## Which biaxial strain in the (001) plane gives TiSi (Cmmm) the wanted volume per atom

We search for the biaxial strain in the (001) plane that brings the volume per atom of TiSi (Cmmm) to 13.8 Å³, allowing 0.1 Å³, using PET-OMAD-S in UPET 0.3.1. The available runs cover -1.5, 0, +1.5 and +3 % and no other settings.

We start at 0 % and obtain 14.1 Å³.

The current result is too high, and stretching a crystal usually gives it more volume. The search accordingly continues with -1.5 % and obtains 13.8 Å³.

This is within the tolerance, so the search stops here.